The question here: at what biaxial strain in the (001) plane does the minimum direct gap of MgZnCdO3 (Cmc2_1) reach 0.87 eV, within 0.01 eV? We answer it with vdW-DF-C09 calculations in SIESTA. The geometries come from an earlier relaxation with r2SCAN. In this set of calculations, runs are possible at -3, -1.5, 0, +1.5 and +3 % and nowhere in between.

We start at +3 % and get 1.10 eV.
We started at the edge of the range and landed too high. From here the search can only go one way, so we try 0 %. This gives 0.97 eV.
Drawing a straight line through the last two results, we expect the target at about -2.3 %. At -3 %, the nearest setting we can use, the result is 0.87 eV.
This lands close enough to 0.87 eV, and we stop.